# Selecting one of the crystals of space group I4/mmm by its volume per atom

Among 11 crystals of space group I4/mmm, I looked for one with a volume per atom of 25.181 Å³ (within 0.500 Å³), calculating candidates one by one with WC in GPAW. The candidates and their known mean atomic masses are as follows.

\begin{tabular}{lr}
\hline
candidate & mean atomic mass (u) \\
\hline
LaCo2Ge2 & 80.4 \\
Cd3Te2Se & 111.9 \\
CoNi2Sn6 & 98.7 \\
TiIn2 & 92.5 \\
TaAl2Pt & 107.5 \\
Al2Cu & 39.2 \\
TiAl2 & 33.9 \\
Cs2PdI6 & 126.0 \\
Ni & 58.7 \\
Ge3Te2Se & 92.0 \\
Al2Ru & 51.7 \\
\hline
\end{tabular}

For crystals of space group I4/mmm, previous results indicate that the mean atomic mass and the volume per atom tend to rise together: where the mean atomic mass is higher, the volume per atom is mostly larger as well. This informs the order of candidates.

For the first candidate, TiIn2, the volume per atom comes out as 20.552 Å³. Since the result is below the target, I chose a crystal with a higher mean atomic mass, namely TaAl2Pt (107.5 u), which gave 15.609 Å³. This result for TaAl2Pt runs against the expected trend, so the mean atomic mass cannot be relied on entirely. Since the result is below the target, I chose a crystal with a higher mean atomic mass, namely Cs2PdI6 (126.0 u), which gave 39.137 Å³. A linear estimate from the last two points places the target near a mean atomic mass of 115.0 u. The closest remaining candidate is Cd3Te2Se, at 111.9 u, which yielded 25.419 Å³. The result agrees with 25.181 Å³, which identifies this crystal as the one sought.